Among 12 crystals of space group Cm that contain phosphorus, we searched for one with a band gap of 0.519 eV, within 0.060 eV, calculating one candidate at a time with GPAW at the LDA level. The crystal structures used in these calculations had previously been relaxed at the r2SCAN level.

The mean atomic mass of each candidate, which was already known, is listed in the following table.

<table>
<tr><th>candidate</th><th>mean atomic mass (u)</th></tr>
<tr><td>Al3Ga2P5</td><td>37.5</td></tr>
<tr><td>Ga2In4As3P3</td><td>76.4</td></tr>
<tr><td>TaNbAsP</td><td>94.9</td></tr>
<tr><td>Al5InAs5P</td><td>54.6</td></tr>
<tr><td>Ga6SbAs2P3</td><td>65.2</td></tr>
<tr><td>Ga8AsP7</td><td>53.1</td></tr>
<tr><td>Al6PN5</td><td>21.9</td></tr>
<tr><td>Ga6As5P</td><td>68.7</td></tr>
<tr><td>Ca2AsP5</td><td>38.7</td></tr>
<tr><td>Al3GaIn2As3P3</td><td>58.2</td></tr>
<tr><td>In8AsP7</td><td>75.6</td></tr>
<tr><td>WMoAs2P2</td><td>81.9</td></tr>
</table>

In earlier results for crystals of space group Cm that contain phosphorus, crystals with a higher mean atomic mass mostly had a smaller band gap, which guides the selection here. A first calculation for Ga2In4As3P3 gives 0.000 eV. Since the result falls short of the target, we moved to a lower mean atomic mass and calculated Al3GaIn2As3P3 (58.2 u), obtaining 1.150 eV. On a linear estimate from the two most recent results, the target corresponds to a mean atomic mass near 68.2 u. The closest remaining candidate is Ga6As5P, at 68.7 u. Its result is 0.523 eV. The search therefore ends with this crystal, which is the one that was sought.